Let's find which share of Pb replaced by Sn brings the volume per atom of Pb (fcc) to 26.47 Å³, within 0.20 Å³. The calculations use LDA in GPAW. Runs exist for 0, 25, 50, 75 and 100 %. Those are the only settings we can pick from.

At 0 %, the first calculation comes out at 28.92 Å³. So the opening run was at the edge of the range, and it gave too high a value. There is no room to go further out, which means every remaining candidate is on one side. We take 25 % next and get 28.16 Å³.

A linear estimate from the last two points puts the target near 81 %. So we go to 75 %, the closest available setting, and get 26.55 Å³. That is within the tolerance, so the search ends here, after three runs.